Search for a wanted density among crystals of space group Pm that contain hydrogen

Out of 10 crystals of space group Pm that contain hydrogen, one with a density of 8.3 g/cm³ is wanted, within 0.2 g/cm³. The density of each candidate is calculated separately, with PBE in VASP 6.6.1. Below is a table of the candidates and their known mean atomic mass.

```
candidate    mean atomic mass (u)
Li8H6BrClO6                 12.41
HfTiH2                      57.09
YAuH2O4                     43.99
Li2SbH2Cl                   28.85
Na2AsH2I                    41.64
TiInH2O4                    28.59
Na2SbH2Br                   41.61
CsNaH2O2                    31.65
RbNaH2O2                    23.75
Li2H2NCl                    10.89
```

Since earlier results for crystals of space group Pm that contain hydrogen mostly pair a higher mean atomic mass with a higher density, the mean atomic mass of each candidate serves as a guide to its density.

1. Starting with YAuH2O4, the calculated density is 6.6 g/cm³.
2. That is too low. A candidate with a higher mean atomic mass is needed, so HfTiH2 (57.09 u) comes next and gives 8.4 g/cm³.

The result lies within the tolerance, which makes this the crystal the search set out to find.